Which of 9 films that contain sulfur has an electron affinity of 4.47 eV, within 0.06 eV? We calculate the electron affinity with HSE06 in VASP 6.6.1, one candidate at a time. From earlier calculations we already know the band gap of every candidate. Here they are:

```
candidate	crystal structure	film	band gap (eV)
K2S3(100)	Cmc2_1	14.3 Å	2.5
AlCu2BS4(100)	I-4	10.1 Å	1.8
Sr2ZnCu2S2O2(100)	I4/mmm	7.9 Å	1.9
ZnAlPS(11-20)	R3m	13.4 Å	2.6
Mg6Se5S(010)	C2/m	5.7 Å	1.0
AgPbAsS3(001)	P2_1/c	3.6 Å	2.4
Cu2SiS3(100)	Cmc2_1	16.2 Å	2.7
RhSbS(001)	P2_13	12.0 Å	0.8
Ag2SnSeS2(100)	Cmc2_1	18.3 Å	1.6
```

We pick candidates with one trend in mind. In earlier results for films that contain sulfur, a larger band gap mostly came with a smaller electron affinity.

We start with Mg6Se5S(010). Its electron affinity is 4.08 eV. Too low. Next is RhSbS(001), whose band gap is smaller, at 0.8 eV. Its result is 4.45 eV. This is within the tolerance, so this crystal is the one we were looking for.